Screening crystals that contain cadmium for a target volume per atom

The question is which of 10 crystals that contain cadmium has a volume per atom of 26.5 Å³, within 0.5 Å³. The volume per atom is calculated one candidate at a time with PBE in VASP. Each candidate's mean atomic mass is already known. The table below shows these values.

| candidate | mean atomic mass (u) |
|---|---|
| CdTeSe4 (F-43m) | 92.6 |
| Be3CdO4 (P-62c) | 25.4 |
| Cd3O (R32) | 88.3 |
| ZnCd3Te4 (P4/mmm) | 114.1 |
| MgCd2S3 (P1) | 57.6 |
| Cd4Se3 (Pm-3m) | 98.1 |
| Cd3O2 (P6/mmm) | 73.8 |
| Zn2CdTe3 (I4/mmm) | 104.3 |
| ZnCd2S (P6/mmm) | 80.6 |
| Y2CdO4 (P3m1) | 50.6 |

Among crystals that contain cadmium, a higher mean atomic mass mostly goes with a larger volume per atom. The search uses this rule to choose the next candidate. The calculation for MgCd2S3 comes first. It yields 25.1 Å³. This is too low. A crystal with a higher mean atomic mass is next: Cd3O2, with 73.8 u. It gives 21.0 Å³. Contrary to expectation, Cd3O2 moved the result away from the target. The mean atomic mass is only a rough guide. Since the result is too low, Cd4Se3 is chosen for its higher mean atomic mass (98.1 u). It gives 26.3 Å³. This crystal fulfils the target of 26.5 Å³. The search is complete.